Goal: find, among 12 crystals of space group I-4m2, a crystal whose effective electron mass is 0.327 mₑ within 0.030 mₑ. Calculations use r2SCAN in VASP 6.6.1, one candidate at a time.

Known band gaps of the candidates, taken from earlier calculations:

| candidate | band gap (eV) |
|---|---|
| CaMgHN | 1.774 |
| Zn5TeS4 | 1.561 |
| YSc2AlN4 | 0.830 |
| Sc2AsPO8 | 4.888 |
| AlIn4Sb5 | 0.364 |
| Y2ScInN4 | 1.232 |
| HfSi2C3 | 0.622 |
| Mg3Hg2Se5 | 0.969 |
| Cd2HgTe2Se | 0.353 |
| Sc3Ti2N3O4 | 0.825 |
| Lu2VAsS8 | 1.033 |
| ZnCd2Te2Se | 1.073 |

Guiding the choice: in earlier results for crystals of space group I-4m2, those with a larger band gap mostly had a larger effective electron mass.

The search starts with CaMgHN, whose effective electron mass comes out at 0.450 mₑ. The result lies above the target, so the search moves to a smaller band gap. Y2ScInN4, at 1.232 eV, gives 0.347 mₑ. That matches the target within tolerance, and the search ends with this crystal.